## Selection of point defects in crystals that contain antimony by change in volume per atom

To find which of 9 point defects in crystals that contain antimony came to a change in volume per atom of 0.7 %, within 0.1 %, candidates were calculated singly in GPAW with PBEsol. The distance to the site's neighbours of each candidate, known from earlier calculations, was as follows.

| candidate | crystal structure | defect | mean distance to neighbours (Å) |
|---|---|---|---|
| Cu3SbSe4 | I-42m | Bi-doped, cell of 32 atoms | 2.7360 |
| Ga3SbAs2 | Cm | 5.56% Be | 2.3298 |
| Al5InSb6 | Pm | Sn-doped, cell of 24 atoms | 2.8580 |
| AlIn2SbAs2 | P3m1 | Te-doped, cell of 24 atoms | 2.8672 |
| GaSb | zinc blende | Ge-doped, cell of 32 atoms | 2.4592 |
| InAlSb2 | R3m | 25% Cd, −1% biaxial strain in the (0001) plane | 2.7390 |
| Al5Ga3Sb4As4 | P3m1 | 20% Be | 2.3883 |
| Li2RuSb2 | Cmcm | 12.5% Sn | 2.9941 |
| Al4SbAs2P | Pmm2 | Se-doped, cell of 32 atoms | 2.5573 |

For point defects in crystals that contain antimony, earlier results indicated that the change in volume per atom was mostly larger where the distance to the site's neighbours was larger. This rule guided the search.

1. The calculation for Ga3SbAs2 with 5.56% Be, the starting candidate, gave -1.8 %.
2. A candidate with a larger distance to the site's neighbours was needed because the result was too low. Bi-doped Cu3SbSe4, with 2.7360 Å, gave 0.7 %.

Bi-doped Cu3SbSe4 met the target with 0.7 %, after two runs.